Using UPET with PET-MAD-S 1.6, we change the pressure for AlRu (CsCl type) until its mean nearest-neighbour distance lies within 0.001 Å of 2.552 Å. You can run the calculation at 0, 2.5, 5 and 7.5 GPa, but at no other setting.

At 0 GPa, the first result is 2.581 Å.

The value so far is too high. Since pressure usually brings the atoms closer together, the next setting is 2.5 GPa, which gives 2.571 Å.

A linear estimate based on the last two runs gives about 7.3 GPa. The closest setting available is 7.5 GPa, with 2.552 Å.

That meets the target 2.552 Å within the tolerance. Search complete after three runs.